This entry looks for the biaxial strain in the (100) plane at which MgZnO2 (P-4m2) has a strain normal to the plane of -0.891 %, within 0.200 %. The runs use PBEsol in Quantum ESPRESSO. Runs are available only at -2, -1, +1 and +2 %.

Starting at +2 % gives a value of -1.727 %. The last result was too low. The choice of the next setting follows from the fact that a crystal that is stretched in a plane usually gets thinner across it. That setting is -1 %. It yields 0.849 %.

The next setting comes from a straight line through the last two runs, which gives about +1.0 %. The nearest available choice is +1 %. The run there gives -0.939 %. The result meets the target within the tolerance. No further runs are needed.

Each run from the text above appears in the following table. Rows follow the order of the runs.

```
strain (%)  normal strain (%)
2                      -1.727
-1                      0.849
1                      -0.939
```